# Dependence of the net spin moment per atom of Ga2O3 (R-3c) on share of Ga replaced by Gd

Using PBEsol in the unnamed plane-wave code, we search for the share of Ga replaced by Gd at which Ga2O3 (R-3c) has a net spin moment per atom of 2.078 μB, to within 0.100 μB. Calculations are available only at 25, 50, 75 and 100 %.

Starting at 25 %, we obtain 0.700 μB.

At the extreme setting the first result was too low, which leaves settings on one side only. The next run, at 50 %, gave 1.400 μB.

From the last two runs, a linear estimate puts the target at about 74 %. The closest available setting is 75 %, which gives 2.100 μB.

The result meets the target of 2.078 μB within the tolerance, ending the search after three runs.

In order of execution, the runs are as follows.

```json
[
  {"share replaced (%)": 25, "net moment per atom (μB)": 0.700},
  {"share replaced (%)": 50, "net moment per atom (μB)": 1.400},
  {"share replaced (%)": 75, "net moment per atom (μB)": 2.100}
]
```